### Which biaxial strain in the (110) plane brings the strain normal to the plane of Zr2HfTi2N5 (I4/mmm) to a set value?

For Zr2HfTi2N5 (I4/mmm), find the biaxial strain in the (110) plane that gives a strain normal to the plane of -0.5 %, to within 0.1 %. You compute each setting with PBE in VASP. Only the settings -2.4, -1.2, +1.2 and +2.4 % are available for runs.

The first run, at -2.4 %, gives 1.1 %. The current value is too high. From physics we know that a crystal that is stretched in a plane usually gets thinner across it, so -1.2 % is the sensible next choice. It yields 0.6 %. From a linear estimate, the target lies at about +1.4 %. You run the nearest setting, +1.2 %, which gives -0.5 %. With this result the search is complete.